We determine the strain along [001] under uniaxial stress for which the volume per atom of Fe2Ni3PdPt2 (Pmm2) comes to 12.416 Å³, within 0.006 Å³, by a sequence of calculations with PBEsol in VASP 6.6.1. At settings other than -4.5, -3, -1.5 and 0 %, no runs could be done.

A first run is made at 0 %. It gives 12.508 Å³. The current result is too high, and stretching a crystal usually gives it more volume. This fixes the side on which the next setting is chosen. At -1.5 % the calculation gives 12.458 Å³.

Drawing a straight line through the two most recent results gives an estimate of about -2.8 %. At the nearest available setting, -3 %, the value is 12.418 Å³. The deviation from the target is now within the tolerance, and the search is concluded.